### Setting the volume per atom of Al2CoRu (P4/mmm) through the biaxial strain in the (001) plane

Take Al2CoRu (P4/mmm). We change its biaxial strain in the (001) plane until the volume per atom is 11.961 Å³, within 0.020 Å³. The calculations are PBEsol, done in VASP. There are runs at -2.4, -1.6, -0.8 and 0 %. Those are the only settings we can use.

The search begins at 0 %, which gives 12.295 Å³.

Right now we are too high. From physics, stretching a crystal usually gives it more volume. So the next run should use -0.8 %. That run gives 12.181 Å³.

A linear estimate from the last two points puts the target near -2.34 %. We run at -2.4 %, the closest available setting. That gives 11.973 Å³.

This meets the target 11.961 Å³ within the tolerance. No more runs are needed.